The biaxial strain in the (0001) plane is adjusted until the minimum direct gap of C (P6_3/mmc) lies within 0.02 eV of 4.95 eV. Each run uses PBE as implemented in VASP 6.6.1. The available runs cover the settings -0.8, 0, +0.8 and +1.6 %. No other setting can be run.

The search begins at -0.8 %, which gives 5.08 eV. The first run was made at an extreme setting. Its result was too high. This left only the settings on one side as candidates. The next choice was +0.8 %, which gave 4.84 eV.

A straight line through the last two runs reaches the target at about +0.07 %. The nearest available setting is 0 %, which gives 4.96 eV. With this result, the target of 4.95 eV is met within the tolerance. The search is complete.